Search among crystals that contain indium for a given minimum optical phonon frequency

Among 10 crystals that contain indium, the search looks for a minimum optical phonon frequency of 53.94 cm⁻¹, within 4.00 cm⁻¹. Each candidate is calculated in turn with PBE in the unnamed plane-wave code.

Candidates and their bulk modulus, known from earlier calculations:

```
candidate  structure  bulk modulus (GPa)
AlInBiAs          Pm                43.0
Sc3InO6          R-3               168.0
GaInAs2          R3m                53.0
InAuSb2          R3m                45.4
Sc5InN6         P2/m               192.0
InBSbP           R3m                68.8
CuInS2        Pmn2_1                59.8
Zr3InN4        Pm-3m               207.5
In2AsP            C2                53.6
ScAlIn2N4         Cm               139.9
```

Earlier results for crystals that contain indium show that those with a higher bulk modulus mostly have a higher minimum optical phonon frequency. This guides the choice here. Calculated first, Sc5InN6 has a minimum optical phonon frequency of 119.90 cm⁻¹. Too high, so next is InBSbP, with its lower bulk modulus (68.8 GPa). It comes out at 64.89 cm⁻¹. On a straight line through the last two points, the target lies near a bulk modulus of 44.3 GPa. InAuSb2 (45.4 GPa) is nearest and yields 23.82 cm⁻¹. The last two results, on a straight line, call for a bulk modulus near 62.6 GPa. CuInS2 comes closest with 59.8 GPa and gives 53.76 cm⁻¹. CuInS2 hits the target of 53.94 cm⁻¹ with 53.76 cm⁻¹, after four runs.